### Rb2PdCl6 (Fm-3m): adjusting thickness of a film with (111) faces to reach a chosen mean nearest-neighbour distance

Using r2SCAN in VASP, we look for the thickness of a film with (111) faces at which the mean nearest-neighbour distance of Rb2PdCl6 (Fm-3m) comes to 2.5857 Å, with a tolerance of 0.0004 Å. We can only run the calculations at 5.7, 11.4, 17.1 and 22.8 Å.

We start at 5.7 Å and obtain 2.5666 Å. I start at one end of the range, and the result falls short. This leaves settings on one side only. With 11.4 Å, the value becomes 2.5798 Å.

We keep the direction of the last step and go further, to 17.1 Å, where we get 2.5850 Å. We are moving the right way but have not yet reached the target, so we continue to 22.8 Å and obtain 2.5859 Å. Since the value is within the tolerance, the search ends.

To keep track of the steps, the table below sets out every run in the order in which it happens.

```
thickness (Å)  mean nearest-neighbour distance (Å)
5.7                                         2.5666
11.4                                        2.5798
17.1                                        2.5850
22.8                                        2.5859
```